At what biaxial strain in the (110) plane does KTaO3 (cubic perovskite) have a density of 7.081 g/cm³, within 0.020 g/cm³? Calculations with r2SCAN in VASP answer this. Runs exist for -2, -1, 0, +1 and +2 % only.

At 0 %, the starting point, the result is 6.976 g/cm³.

It is known that stretching a crystal usually lowers its density. With the current value too low, the next run uses −1 % and yields 7.071 g/cm³. The search is complete after two runs, since the result lies within the tolerance.